The question is which of 12 crystals of space group Pmm2 reaches a maximum zone-centre phonon frequency without LO shift of 608 cm⁻¹, within 20 cm⁻¹. Each candidate is calculated in turn, with PET-OMat-S in UPET. Each candidate's mean atomic mass is already available:

```
candidate,mean atomic mass (u)
MnCo2Ni4Pt,75.3
Co2NiCu,60.0
Sc2ZrNbAg4,88.2
Al3Ga3As2N4,41.3
Cu3AsP,59.3
ZrNb2SiO8,36.1
Sr2Mn2SiGe,64.3
Zn3Ag3Ge2,83.1
HfTaAl4Co6,68.4
La4Mn3FeSi4,74.1
Na4Co4As3P,48.6
ZrHf2TiSi4,76.1
```

The choice uses a trend seen before in crystals of space group Pmm2. Crystals of this kind with a higher mean atomic mass mostly have a lower maximum zone-centre phonon frequency without LO shift.

1. The first candidate, MnCo2Ni4Pt, gives 267 cm⁻¹.
2. This is too low. The next choice is ZrNb2SiO8, whose mean atomic mass is lower, at 36.1 u. It gives 669 cm⁻¹.
3. A straight line through the last two results puts the target at a mean atomic mass of about 42.0 u. Closest among those left is Al3Ga3As2N4 (41.3 u), which gives 604 cm⁻¹.

The result is within the tolerance. This crystal is the answer. The search took three runs.